The task is to find the pressure at which the lattice parameter a of ZrO2 (fluorite) reaches 4.9839 Å, within 0.0040 Å. PBEsol calculations in GPAW provide the answer. The setup permits calculations at 0, 3, 6, 9 and 12 GPa and at no other settings.

At 9 GPa, the first run yields 4.9984 Å. The current result is too high, and pressure usually shortens the lattice parameters. The search therefore tries 12 GPa next and obtains 4.9817 Å. This lies within the tolerance around the target of 4.9839 Å, so the search stops after two runs. Between the calculated points, the value reaches exactly 4.9839 Å at roughly 11.60 GPa.